Among 15 crystals of three elements, we look for an effective electron mass of 0.67 mₑ, within 0.02 mₑ, and run r2SCAN+D4 in VASP on one candidate at a time. Each candidate already has a calculated minimum direct gap, shown in the table.

```
candidate     structure  minimum direct gap (eV)
BiSBr              Pnma                     2.38
MgZn3Se4           P3m1                     2.10
LiAsO3              R-3                     4.86
CsKTe      half-Heusler                     2.58
InBiS3              R3m                     1.54
GaBN2             P-4m2                     3.98
Al4As3P            Amm2                     1.75
ZnHgS2            P-4m2                     0.94
MgZn3Te4           P3m1                     1.90
MgHgS2            P-4m2                     1.54
K2IBr            P4/mmm                     4.17
LiBiO3              R-3                     1.89
CsCN               Amm2                     5.66
MgSiSb2          Pna2_1                     1.27
Ga2SeS              R3m                     1.77
```

The search draws on earlier results for crystals of three elements, in which the effective electron mass is mostly larger where the minimum direct gap is larger.

1. MgHgS2 comes first and gives 0.18 mₑ.
2. The value falls short, so we move to CsCN, with a larger minimum direct gap of 5.66 eV. It returns 0.68 mₑ.

It is the crystal the search is after, so no further candidate is checked.